# Finding the biaxial strain in the (001) plane that gives a target density for BeAg2SnSe4 (I-42m)

Question: at what biaxial strain in the (001) plane does the density of BeAg2SnSe4 (I-42m) reach 5.70 g/cm³, within 0.01 g/cm³? I answered this with PBEsol calculations in VASP. Only -1, 0, +1 and +2 % can be run, and nothing in between.

I began at 0 % and got 5.74 g/cm³.

Current result: too high. Stretching a crystal usually lowers its density, so the correction points one way, and +1 % is the next run. It gives 5.70 g/cm³.

The target was 5.70 g/cm³, and this result is within the tolerance, which ends the search.